## A target band gap among crystals that contain indium

This section seeks, among 12 crystals that contain indium, one whose band gap is 1.18 eV within 0.07 eV. Each candidate is calculated in turn with PBEsol+D3 in GPAW.

Earlier calculations give the formation energy of each candidate, as listed below.

```
candidate  structure  formation energy (eV/atom)
Ga3InSe4        P3m1                       -0.54
In2O3           R-3c                       -1.69
GaInTe2        P-3m1                       -0.28
AlGaInN3        P3m1                       -0.64
GaIn3H12        R-3m                        0.27
GaInS2         P-3m1                       -0.65
GaIn5Se5S       P3m1                       -0.52
AlInO3           R3c                       -2.38
In2BiAs        P-4m2                       -0.03
AlGaInSb3       P3m1                       -0.08
AlIn3O6           R3                       -2.02
GaInSe2          R3m                       -0.51
```

Among crystals that contain indium, a higher formation energy has mostly gone with a smaller band gap in earlier results, and the choice of candidates follows this.

Starting with GaIn3H12, the calculation gives 0.31 eV. The result is too low, so the next candidate should have a lower formation energy: AlGaInN3, at -0.64 eV/atom, which gives 0.74 eV. The last two results, joined by a straight line, point to a formation energy of about -1.57 eV/atom. With -1.69 eV/atom, In2O3 comes closest of the remaining candidates. Its result is 1.22 eV. With this result inside the tolerance, the search among crystals ends after three runs.